The aim was to identify, among 13 crystals of space group Cm, a crystal whose band gap is 1.057 eV to within 0.060 eV, with each candidate calculated in turn by RPBE in GPAW. Structural relaxation preceded these calculations and was done with PBEsol.

For every candidate, the mean atomic mass was available beforehand and is given below.

```
candidate    mean atomic mass (u)
Zn2Cd2SeS3                     66
Au4Pb2SbP3                    142
Al3In5As4P4                    67
AlGaIn2S6                      52
Hf2TiVSi8                      57
HfIn2GeO7                      54
GaInN2                         53
ZnCdHg4Te6                    145
Na3AgH4O4                      20
Ge2Sb2Te5                     114
MnCdTe2                       106
ScInN2                         47
Al2GaInSb4                     91
```

Since earlier results for crystals of space group Cm show that a higher mean atomic mass mostly goes with a smaller band gap, the candidates are chosen with this in mind.

Calculated first, GaInN2 has a band gap of 0.566 eV. As the result is too low, Na3AgH4O4 was taken next because of its lower mean atomic mass, 20 u, and it gives 1.328 eV. On a linear estimate, the target should be met at a mean atomic mass near 32 u. ScInN2, with a mean atomic mass of 47 u, is the nearest of the remaining crystals and gives 1.000 eV. With this result, the search has found the crystal it was looking for, after three runs.